The question is which strain along [001] under uniaxial stress brings the uniaxial stress of SiGeO4 (Cmmm) to -8.6 GPa, within 0.8 GPa. It is answered with rigid-ion Morse in LAMMPS 22 Jul 2025. Values are available at -2, -1, +1 and +2 %. Other settings have no entries.

The search begins at +2 %, with a result of 7.7 GPa. The last value was too high. It is known that more stretching needs more tensile stress. The next run therefore uses +1 %, and the result is 4.0 GPa.

A linear estimate from the last two runs gives about -2.4 %. We run at the nearest setting, -2 %, and get -9.1 GPa. The target is met within the tolerance. The search ends after three runs.